### TaNO (C2/m): the share of Ta replaced by Nb for a given density

The task is to find the share of Ta replaced by Nb at which TaNO (C2/m) has a density of 4.9 g/cm³, within 0.2 g/cm³. The calculations use r2SCAN in VASP. The available settings are limited to 0, 25, 75 and 100 %.

The search begins at 0 %, which gives 8.6 g/cm³.
The first run used an end setting. Its result is too high. So the remaining candidates all lie on one side. The run at 25 % comes next. It yields 7.7 g/cm³.
That moved toward the target but stopped short. A run further on, at 75 %, gives 5.9 g/cm³.
The value moved the right way but is still short of the target. Going on to 100 % gives 5.0 g/cm³.
This matches the target of 4.9 g/cm³ within the tolerance. The search stops here.